Among 14 films that contain boron, the one with a density of states near the Fermi level of 0.544 states/eV per atom, within 0.020 states/eV per atom, was sought by calculating one candidate after another with PBEsol in VASP.

Known from earlier work, the mean nearest-neighbour distance of each candidate appears in the table below.

| candidate | crystal structure | film | mean nearest-neighbour distance (Å) |
|---|---|---|---|
| CoB(100) | Pnma | 7.6 Å | 1.9202 |
| CoW2B2(100) | Immm | 4.7 Å | 2.0469 |
| RuB2(100) | Pmmn | 8.6 Å | 1.8829 |
| FeNiB(010) | Ima2 | 5.0 Å | 2.0021 |
| Co2B(101) | I4/mcm | 4.8 Å | 2.0409 |
| Y2HfB6(11-20) | – | 10 Å, Hf at the surface | 2.0368 |
| CrB2(11-20) | P6/mmm | 4.4 Å | 1.8670 |
| AlBSbN(11-20) | R3m | 8.5 Å | 1.7848 |
| Al2Fe5B3(001) | – | 7 Å, Al at the surface | 2.0228 |
| LiB2C4(010) | Amm2 | 11.8 Å | 1.5693 |
| ScB2(11-20) | P6/mmm | 6.3 Å | 1.9422 |
| MnCoB4(110) | Pmm2 | 7.1 Å | 1.8092 |
| MnFeCo2B4(010) | – | 8 Å, Mn at the surface | 1.9166 |
| FeB(001) | Cmcm | 4.4 Å | 1.9295 |

Among films that contain boron, a larger mean nearest-neighbour distance has mostly gone along with a higher density of states near the Fermi level in earlier results, which served as a guide in this search.

1. For FeNiB(010), the first candidate, the calculated density of states near the Fermi level is 0.897 states/eV per atom.
2. Being too high, the result leads to CrB2(11-20), a candidate with a smaller mean nearest-neighbour distance of 1.8670 Å. Its calculation gives 0.530 states/eV per atom.

This crystal meets the target within the tolerance and ends the search.